Among 10 crystals that contain magnesium, I searched for one with a minimum direct gap within 0.200 eV of 2.081 eV, calculating the candidates one at a time with LDA in the unnamed plane-wave code.

The following table shows, for every candidate, the volume per atom known from earlier calculations.

| candidate | structure | volume per atom (Å³) |
|---|---|---|
| Mg3Cd5Te6Se2 | R3m | 31.1 |
| MgZnO2 | P-4m2 | 11.4 |
| MgZn3Pb2Se6 | P31m | 26.4 |
| MgSiO3 | R-3 | 8.6 |
| MgAl2SnO6 | R32 | 9.3 |
| MgCl2 | R-3m | 20.9 |
| MgMoN2 | P6_3/mmc | 9.5 |
| MgCdO2 | I-42d | 13.3 |
| MgBe2As2 | P-3m1 | 15.2 |
| MgZn3Cd2Se6 | P31m | 23.9 |

For crystals that contain magnesium, earlier results indicate that a larger volume per atom mostly goes with a smaller value of minimum direct gap, and I chose the candidates with this in mind. My first calculation was for MgCdO2. The result is 1.196 eV. Too low, so I looked for a smaller volume per atom and took MgMoN2 (9.5 Å³). The result is 1.884 eV. So this is the crystal that the search was meant to find, reached after two runs.